Finding the strain along [010] under uniaxial stress at which ZrSnSe2S2 (C2) reaches a target band gap

Using VASP with r2SCAN, we search for the strain along [010] under uniaxial stress that gives ZrSnSe2S2 (C2) a band gap of 1.277 eV, accepting any result within 0.006 eV of this value. As a preliminary step, the crystal structures had been relaxed with PBE, and these structures were then used unchanged. Only the settings -3, -1.5, 0, +1.5 and +3 % are admissible in the runs, which means that the search proceeds over these values alone.

The first run, at 0 %, gives 1.339 eV. The result lies above the target. One run alone does not reveal the direction in which to move, so we try +1.5 % next and obtain 1.311 eV. Fitting a straight line to the last two results suggests a setting of about +3.3 %. The run at +3 %, which is closest to this estimate, gives 1.281 eV. The result therefore agrees with the target of 1.277 eV within the tolerance, and no further runs are needed.